Question: at what biaxial strain in the (001) plane does the minimum optical phonon frequency of Cs2BrCl (P4/mmm) reach 29.44 cm⁻¹, within 0.50 cm⁻¹? I answered this with PBEsol calculations in GPAW 26.7.0. Only 0, +1.2, +2.4 and +3.6 % can be run, and nothing in between.

The initial calculation at +2.4 % gives 32.77 cm⁻¹. Above the target, and one run cannot tell which way to move. At +1.2 %: 35.94 cm⁻¹. Fitting a line through the last two results puts the target near +3.7 %. I ran the nearest setting, +3.6 %: 29.32 cm⁻¹. That is close enough to 29.44 cm⁻¹ to be within the tolerance, so no further runs are needed.